**The maximum atomic spin moment of Fe4CoNi2Pd (Amm2) as a function of biaxial strain in the (001) plane**

To pin down the biaxial strain in the (001) plane at which Fe4CoNi2Pd (Amm2) had a maximum atomic spin moment of 2.697 μB, within 0.009 μB, a series of PBEsol runs was made in the unnamed plane-wave code. Only a fixed set of settings was available for the simulations: 0, +1.5, +3 and +4.5 %.

A first calculation at 0 % yielded 2.632 μB. Since the first run, at one end of the settings, had landed too low, the remaining candidates all lay on one side of it. The calculation at +3 % followed and returned 2.718 μB. The results at 0 % and +3 % fell on either side of the target, so the search moved to +1.5 %, which gave 2.672 μB. In the end the target of 2.697 μB was bracketed but not met. The results for the neighbouring settings +1.5 % and +3 % both fell outside the tolerance, with +3 % nearer at 2.718 μB. Joining them with a straight line gave an estimate of about +2.3 % for the point where the target would be reached.